This entry searches 12 crystals that contain rubidium for one with a maximum zone-centre phonon frequency without LO shift of 140.31 cm⁻¹, within 20.00 cm⁻¹. Candidates are calculated one by one with MACE-MPA-0 in MACE 0.3.16.

From earlier calculations, the candidates have the following values of mean nearest-neighbour distance.

| candidate | mean nearest-neighbour distance (Å) |
|---|---|
| RbLaCuO3 (Imm2) | 2.1331 |
| RbScTi2O6 (I-42m) | 2.0730 |
| RbBiO2 (C2/c) | 2.3084 |
| RbCl (rock salt) | 3.3326 |
| RbTaCuN2 (P-4m2) | 2.2535 |
| RbLiTi4O8 (F-43m) | 2.0637 |
| RbLuSO (R3m) | 2.5971 |
| RbScCuN2 (P-4m2) | 2.3037 |
| RbAuTe2 (P6_3/mmc) | 3.0868 |
| RbHgBr3 (cubic perovskite) | 3.0689 |
| RbFe2Bi2 (I4/mmm) | 2.8504 |
| RbKAu2 (Heusler) | 3.5541 |

For crystals that contain rubidium, earlier results indicate that the maximum zone-centre phonon frequency without LO shift is mostly lower where the mean nearest-neighbour distance is larger. The search uses this to decide which candidate to try.

First candidate: RbCl, with 98.32 cm⁻¹.

That is too low. So the next candidate has a smaller mean nearest-neighbour distance: RbAuTe2, with 3.0868 Å. It gives 128.49 cm⁻¹.

This crystal meets the target. Done.